Calculations with PET-OMAD-S in UPET determine at which biaxial strain in the (0001) plane the density of WN (wurtzite) reaches 13.58 g/cm³, to within 0.03 g/cm³. Calculations are available only at 0, +1.5, +3 and +4.5 %.

Run one, at 0 %: 14.29 g/cm³. The current value is too high, and stretching a crystal usually lowers its density. This points to +1.5 % as the next setting. It gives 14.03 g/cm³.

By a linear estimate the target lies at about +4.1 %. The run at +4.5 %, the nearest setting, gives 13.59 g/cm³. This matches the target within the tolerance. The search ends here, after three runs.